This section describes a search over 13 crystals of space group Pmmm. The target is a volume per atom of 16.7 Å³, with a tolerance of 0.3 Å³, and each volume per atom is computed with PBE in CP2K, one candidate at a time.

Each candidate's mean atomic mass is already available and is shown in the table.

| candidate | mean atomic mass (u) |
|---|---|
| Ti3VSi4 | 38 |
| HfTi3Si4 | 54 |
| TiTaSi2 | 71 |
| NiPd3Si8 | 50 |
| ZrHfSiGe | 93 |
| HfTi2TaSi4 | 71 |
| Si3SnO8 | 28 |
| ZrTi2VGe4 | 66 |
| Zn4Cu2AuRh | 86 |
| Ti3TaSi4 | 55 |
| Y2ScInN4 | 49 |
| InCuAgPt | 120 |
| YTiC4 | 31 |

To choose among the candidates, we relied on a trend seen in earlier results for crystals of space group Pmmm: a higher mean atomic mass mostly comes with a larger volume per atom.

First we calculate Zn4Cu2AuRh and obtain 14.1 Å³.

Too low, so we move to a higher mean atomic mass. The candidate InCuAgPt has 120 u and gives 16.7 Å³.

This crystal therefore meets the requirement, which completes the search after two runs.